At which biaxial strain in the (100) plane does the volume per atom of AlGa2InSb4 (P-4m2) reach 30.25 Å³, within 0.03 Å³? We answer this with calculations using AM05 in SIESTA 5.4.2. Runs are available at -1.5, -1, -0.5 and 0 % and at no other settings.

Our starting point is -1.5 %, which gives 30.06 Å³. It helps to recall that stretching a crystal usually gives it more volume. With the value too low, this points us toward -0.5 %, which gives 30.47 Å³. A straight line through the last two runs reaches the target at about -1.04 %. The nearest available setting is -1 %, which gives 30.27 Å³. This lies within the tolerance, so we are done.